Identifying a crystal with a prescribed band gap among crystals that contain indium

We searched among 11 crystals that contain indium for one with a band gap of 3.009 eV, within 0.060 eV, calculating the band gap with r2SCAN in the unnamed plane-wave code for one candidate at a time. For all candidates, the mean atomic mass is available in advance and is summarized below.

| candidate | structure | mean atomic mass (u) |
|---|---|---|
| InCl | Cmcm | 75.13 |
| Al3In3SbAs2P3 | Pm | 65.83 |
| Ga2In2As3N | R3m | 75.98 |
| Sc2InCo | P4/mmm | 65.92 |
| In3AsP2 | I-4m2 | 80.22 |
| In8AuSb | C222 | 123.73 |
| Al3GaInP5 | R3m | 42.04 |
| Al2GaIn2As5 | R3m | 72.79 |
| ScGa2InO6 | Imm2 | 39.52 |
| InNiCu2 | F-43m | 75.15 |
| Ga2In3As3P2 | R3m | 77.06 |

The choice of candidates was guided by earlier results for crystals that contain indium, in which a higher mean atomic mass mostly goes together with a smaller band gap.

For the first candidate, Al3GaInP5, we obtain a band gap of 1.459 eV.

As the value lies below the target, the search continued with ScGa2InO6, which has a lower mean atomic mass of 39.52 u and gives 2.996 eV.

With agreement within the tolerance, this crystal is the one sought, found after two runs.